Using ABINIT with PBEsol, we determined which pressure brings the band gap of HfPbSO2 (P4/mmm) to 1.333 eV, allowing a deviation of 0.006 eV. Prior to these calculations, the geometries were optimised with PBE. Runs are available at 0, 3, 6, 9 and 12 GPa and at no other settings.

Starting at 0 GPa, we obtain 1.369 eV. Since the first run was made at an extreme setting and the value obtained was too high, the remaining settings all lie on one side. Of these, 3 GPa is the next, and it gives 1.336 eV. As this falls within the tolerance, the search stops, having taken two runs in total.